### Crystals that contain tellurium: crystal with a given density

Question: which of the 16 crystals that contain tellurium has a density of 6.62 g/cm³, within 0.10 g/cm³? The density is calculated with LDA in CP2K, one candidate at a time.

Each candidate, with its mean atomic mass, which is already known:

```
candidate           mean atomic mass (u)
SbTe (rock salt)                   124.7
ZrTiSn2Te8 (P2/m)                  116.4
Mg2Zn2TeS3 (Amm2)                   50.4
Zn4HgTe5 (R3m)                     110.0
Zn6CdTe4Se3 (R3m)                   89.4
HgGeTeSe (P4/mmm)                  119.9
Zr2Pb3Te7 (I4/mmm)                 141.4
Rb2Te (P6_3/mmc)                    99.5
NaInTe2 (I4/mcm)                    98.3
FeTe (rock salt)                    91.7
Al2Ge2Te5 (P-3m1)                   93.0
GaInTeSe (Pbcm)                     97.8
SnPb4TeS4 (R3m)                    120.3
Bi4Te3S3 (Cm)                      131.5
CdCu2SnTe4 (Aem2)                  108.6
YInTeSe (R3m)                      102.6
```

Trend for crystals that contain tellurium from earlier results: higher mean atomic mass, mostly higher density. The candidates are chosen accordingly.

The first candidate is Zn4HgTe5. Its density: 6.39 g/cm³. Too low. Next candidate, higher in mean atomic mass: ZrTiSn2Te8 (116.4 u), with 6.56 g/cm³. This crystal is the one sought, and the search ends.